## Search among crystals that contain indium for a target band gap

This search runs through 13 crystals that contain indium one at a time, calculating the band gap with RPBE in GPAW, until one gives 2.6 eV within 0.1 eV. The geometries had been relaxed with PBEsol before the present calculations. Candidates, with their mean atomic mass as already known:

| candidate | mean atomic mass (u) |
|---|---|
| GaInN2 (Cm) | 53.1 |
| AlIn2P2N (Imm2) | 55.4 |
| InCoAu (P6_3/mmc) | 123.6 |
| Al2In2SbP3 (Amm2) | 62.3 |
| InGeSbSe4 (I-4m2) | 89.3 |
| YAlInN3 (Imm2) | 45.5 |
| InAlN2 (P3m1) | 42.5 |
| In4SbAs3 (Cm) | 100.7 |
| ScInO3 (P6_3/mmc) | 41.6 |
| Ga2In3P5 (Imm2) | 63.9 |
| InCuAgPd (P3m1) | 98.2 |
| In2CdTe4 (I-4) | 121.8 |
| AlGaInN3 (P2_1) | 42.3 |

Earlier results for crystals that contain indium show that those with a higher mean atomic mass mostly have a smaller band gap. This guides the choice of candidates.

First, InGeSbSe4 is calculated. Result: 0.0 eV. The result falls short of the target. Next comes ScInO3, whose mean atomic mass is lower at 41.6 u. Result: 2.6 eV. This crystal is the one sought, and the search stops after two runs.